Tuning the uniaxial stress of Si3GeSn2 (Imm2) by strain along [001] under uniaxial stress

We searched for the strain along [001] under uniaxial stress that brought the uniaxial stress of Si3GeSn2 (Imm2) to 0.7 GPa, to within 0.1 GPa, using PBEsol calculations in SIESTA 5.4.2. Only a fixed set of settings was available for the simulations: -1.6, -0.8, +0.8 and +1.6 %.

At +1.6 %, the starting point, the result was 1.2 GPa.

The value so far was too high. Since more stretching needs more tensile stress, the next run used +0.8 %, which gave 0.6 GPa. That was close enough to 0.7 GPa, and the search ended after two runs.